Goal: a surface energy of 0.27 J/m², within 0.04 J/m², among 12 films that contain indium. The surface energy comes from PBE calculations in VASP, one candidate at a time. Earlier calculations already give the mean nearest-neighbour distance for every candidate. These values are collected in the following table.

```
candidate	crystal structure	film	mean nearest-neighbour distance (Å)
In2Si2O7(110)	C2/m	10.5 Å	1.736
Al2InAs2P(100)	Imm2	6.1 Å	2.462
Ga2InSb2As(11-20)	P3m1	4.4 Å	2.585
ScInN2(11-20)	R-3m	6.6 Å	2.134
Ga2In3Sb4As(11-20)	R3m	9.0 Å	2.694
InCd3(10-10)	R-3m	3.9 Å	3.063
InTe(100)	I4/mcm	12.9 Å	3.020
AlIn4P5(100)	Imm2	8.3 Å	2.478
InNiCu(11-20)	P3m1	6.3 Å	2.585
InSb3Te4Se2(010)	Cm	6.3 Å	2.727
ScZnInO4(11-20)	R3m	3.4 Å	1.982
InCuO2(10-10)	R-3m	4.8 Å	1.887
```

For films that contain indium, those whose mean nearest-neighbour distance is larger have mostly had a surface energy that is lower, according to earlier results. That guides which candidate comes next.

I start with ScInN2(11-20), which gives 1.83 J/m². Since the value is too high, a larger mean nearest-neighbour distance is needed. InTe(100) has 3.020 Å and gives 0.11 J/m². Below target. The next choice is InSb3Te4Se2(010), with a smaller mean nearest-neighbour distance of 2.727 Å, giving 0.28 J/m². That matches the target of 0.27 J/m², and the search stops after three runs.